**A search for a given formation energy among crystals that contain germanium**

In this exercise, the formation energy of 11 crystals that contain germanium is calculated one at a time with PET-OMAD-S in UPET until one comes within 0.050 eV/atom of 0.792 eV/atom. The table below lists the mean nearest-neighbour distance of every candidate, taken from earlier calculations.

| candidate | structure | mean nearest-neighbour distance (Å) |
|---|---|---|
| Ta4Ge3C | Pm | 2.337 |
| Si4Ge4SnC | R3m | 2.274 |
| MoGe | WC type | 2.552 |
| Si3Ge6Sn2Pb | Cm | 2.484 |
| Si3GeSn3 | Cm | 2.475 |
| GeSnPb3C3 | Cm | 2.290 |
| Si3Ge2Sn | P3m1 | 2.426 |
| Ge5C7 | Pmm2 | 1.846 |
| Ge2SnPb | P-4m2 | 2.680 |
| La2Ru6SiGe3 | P-6m2 | 2.582 |
| Ti3NbSi2Ge2 | Pmm2 | 2.658 |

Among crystals that contain germanium, earlier results show that a larger mean nearest-neighbour distance mostly goes with a lower formation energy. We use this to choose the next candidate.

The search begins with MoGe, whose formation energy is -0.146 eV/atom. The result is too low, so the search moves to a smaller mean nearest-neighbour distance. For Si4Ge4SnC, with 2.274 Å, the value is 0.274 eV/atom. The last two results, joined by a straight line, point to a mean nearest-neighbour distance of about 1.931 Å. Of those left, Ge5C7 with 1.846 Å is nearest. It yields 0.782 eV/atom. That is within the tolerance, so this crystal is the answer, found after three runs.